A crystal with the target formation energy among crystals of three elements

Among 10 crystals of three elements, I searched for one whose formation energy equals -3.20 eV/atom to within 0.10 eV/atom, using mBEEF calculations in VASP, one candidate at a time. The following table lists the mean atomic mass of each candidate, which was known before the search.

| candidate | structure | mean atomic mass (u) |
|---|---|---|
| TiNi4Ge3 | Im-3m | 63 |
| Zr2WSi2 | P4/mbm | 84 |
| In2Au2Pd | P-3m1 | 146 |
| Ta2Al3Ni | P6_3/mmc | 84 |
| InNi4Ge3 | Im-3m | 71 |
| Ta2Al3Co | R-3m | 84 |
| ZrSiO4 | F-43m | 31 |
| Ga2TeS2 | I4_1md | 66 |
| HfSiO4 | F-43m | 45 |
| TiSiO4 | F-43m | 23 |

To choose among the candidates, I relied on earlier results for crystals of three elements: in these, the formation energy is mostly higher where the mean atomic mass is higher.

The formation energy of Ta2Al3Ni, the first candidate, is -0.50 eV/atom.

Because this is too high, I picked TiSiO4 next, with a lower mean atomic mass (23 u). The calculation yields -3.20 eV/atom.

This crystal is therefore the one I was looking for.